At which share of Zr replaced by Ti does Zr3HfO8 (I-42m) reach a refractive index of 2.67, within 0.02? This is determined by calculations with PBEsol in VASP 6.6.1. The permitted settings are 0, 33.3, 66.7 and 100 %. No other values can be requested.

The search starts at 33.3 %, which gives 2.38. Since the result falls short of the target and one run cannot show the trend, 0 % is tried next. Result: 2.34.

The value moved away from the target, so the search turns to 66.7 %. It gives 2.44. The value moved toward the target but did not reach it, so 100 % is tried next. It gives 2.66. The result matches 2.67 within the tolerance. The search ends after four runs.